Among 12 crystals that contain copper, one with a bulk modulus of 51 GPa to within 4 GPa was sought. Candidates were calculated one at a time with PBE in VASP.

For reference, the table below lists the volume per atom of all candidates, taken from earlier calculations.

| candidate | structure | volume per atom (Å³) |
|---|---|---|
| Al2CoCu | P4/mmm | 12.5 |
| Cu3Au | Cu3Au type | 13.5 |
| AlCoCu | I4mm | 12.0 |
| ScAlCu2O4 | C2/m | 11.7 |
| CeCuSiH | P-3m1 | 15.0 |
| FeCu3 | P4/mmm | 12.0 |
| Cu4SO | P-43m | 16.4 |
| Sc2InCuO4 | P-6m2 | 13.9 |
| Al2NiCu | P4/mmm | 12.7 |
| Na3CuBr4 | P-43m | 32.5 |
| Cu2S | Cmcm | 16.9 |
| Ni2CuIr | Pmmm | 12.2 |

Since, for crystals that contain copper, a larger volume per atom has mostly been found together with a lower bulk modulus, this trend served as a guide for the choice.

For FeCu3, the first candidate, the result is 143 GPa. The value lies above the target. The search therefore moves to Cu4SO, whose volume per atom of 16.4 Å³ is larger, and obtains 85 GPa. A linear estimate from the last two results places the target near a volume per atom of 19.0 Å³, so Cu2S, at 16.9 Å³ the closest among those left, is calculated next. It yields 50 GPa. This matches 51 GPa within the tolerance, and the search ends with this crystal.